The target for SiO2 (rutile) is a mean nearest-neighbour distance of 1.8971 Å, within 0.0040 Å. The setting to find is the share of Si replaced by Ge, and rigid-ion Morse calculations in LAMMPS are used for it. The available settings are 0, 25, 50, 75 and 100 %, and no others.

The search begins at 0 %, with a result of 1.8118 Å.

We started at the end of the range, and the result came out too low. That leaves settings on one side only. Next is 25 %, which gives 1.8241 Å.

That step went the right way but not far enough, so the next run is further on, at 50 %. It gives 1.8307 Å.

The last step helped but fell short, so we go on to 75 %, which gives 1.8569 Å.

Closer, but not there yet. We continue to 100 % and get 1.8961 Å.

Good enough. The search is finished.